# Which of the crystals of space group Cc meets a target formation energy

To find a formation energy of -1.46 eV/atom, within 0.05 eV/atom, among 9 crystals of space group Cc, we evaluate the candidates one at a time with r2SCAN in VASP. Earlier calculations give the mean nearest-neighbour distance of each candidate, as the table below lists.

| candidate | mean nearest-neighbour distance (Å) |
|---|---|
| Ga2TeSeS | 2.39 |
| Na4PbO3 | 2.22 |
| AgHgSbS3 | 2.44 |
| AlIn3As4 | 2.55 |
| CdSnAsP | 2.56 |
| In2CdSnAs3P | 2.59 |
| Al3GaP4 | 2.37 |
| Zr2N2O | 2.07 |
| Nb3AsP2 | 2.54 |

The choice follows a trend from earlier results for crystals of space group Cc: those with a larger mean nearest-neighbour distance mostly have a higher formation energy.

We begin with In2CdSnAs3P and obtain -0.27 eV/atom.

The value lies above the target, and Al3GaP4, with a smaller mean nearest-neighbour distance of 2.37 Å, comes next. The calculation yields -0.69 eV/atom.

To bring the result down, the next candidate is Na4PbO3, whose mean nearest-neighbour distance of 2.22 Å is smaller. It gives -1.45 eV/atom.

The search therefore ends with this crystal, after three runs.